# Finding the biaxial strain in the (010) plane that gives Hf2TiN3 (Immm) a chosen density

For Hf2TiN3 (Immm), we look for the biaxial strain in the (010) plane that gives a density of 11.8 g/cm³ (within 0.1 g/cm³). Calculations with PBEsol in VASP 6.6.1 will tell us. The answer must come from the settings we can actually run. Those are -3, -1.5, 0, +1.5 and +3 %, and only those.

First try: 0 %. This gives 11.5 g/cm³.

So far the value is too low. Since stretching a crystal usually lowers its density, the search moves to −3 %. That run gives 12.1 g/cm³.

From a straight line through the last two results, we expect the target near −1.5 %. The nearest setting on offer is −1.5 %. There we get 11.8 g/cm³.

That meets the tolerance. No further runs are needed.